Which of 8 crystals of space group P-43m that contain nitrogen has a heat capacity at 300 K of 12.63 J/(K·mol of atoms), within 0.30 J/(K·mol of atoms)? We calculate the heat capacity at 300 K with PET-OMAD-S in UPET 0.3.1, one candidate at a time. The following table collects the volume per atom of each candidate from earlier calculations.

| candidate | volume per atom (Å³) |
|---|---|
| AlB3N4 | 6.967 |
| Al4As3N | 18.984 |
| ScB3N4 | 7.747 |
| Ga4PN3 | 13.337 |
| Ga4SbN3 | 14.961 |
| B4AsN3 | 7.700 |
| Ga4AsN3 | 13.840 |
| Ga4P3N | 17.599 |

Earlier results tell us something helpful about crystals of space group P-43m that contain nitrogen: those with a larger volume per atom mostly have a higher heat capacity at 300 K. We let this guide the search.

1. First up is ScB3N4, for which we obtain 13.61 J/(K·mol of atoms).
2. Too high. The next candidate should have a smaller volume per atom, so we take AlB3N4, at 6.967 Å³, and get 11.18 J/(K·mol of atoms).
3. A linear estimate from the last two results suggests a volume per atom of about 7.432 Å³. Among the crystals still left, B4AsN3 is nearest, at 7.700 Å³. Its result is 12.68 J/(K·mol of atoms).

This is within the tolerance of the target, so this crystal is the one we were looking for.